Search among crystals of the Cu3Au type for a given Young's modulus

Task: find, among 11 crystals of the Cu3Au type, a crystal whose Young's modulus is 143.0 GPa (tolerance 10.0 GPa). Method: MACE-MPA-0, program: MACE 0.3.16, one candidate per run. The table gives the mean nearest-neighbour distance of the candidates, taken from earlier calculations.

\begin{tabular}{lr}
\hline
candidate & mean nearest-neighbour distance (Å) \\
\hline
TaIr3 & 2.7753 \\
TaRu3 & 2.7706 \\
MgIn3 & 3.2880 \\
Rb3Sr & 4.8624 \\
LaGa3 & 3.1605 \\
ZrNi3 & 2.6608 \\
ScIn3 & 3.2074 \\
TaCo3 & 2.5836 \\
TaRh3 & 2.7599 \\
CoCu3 & 2.5494 \\
YAl3 & 3.0168 \\
\hline
\end{tabular}

Among crystals of the Cu3Au type, a larger mean nearest-neighbour distance has mostly gone with a lower Young's modulus in earlier results. The search uses this as a guide. For TaRu3, the first candidate, the calculated Young's modulus is 306.4 GPa. The value is above the target. The next candidate, ScIn3, has a larger mean nearest-neighbour distance of 3.2074 Å and yields 66.0 GPa. A line through the last two points meets the target at a mean nearest-neighbour distance of about 3.0675 Å. YAl3, with 3.0168 Å, lies closest and yields 142.5 GPa. The tolerance is met, and the search ends with this crystal.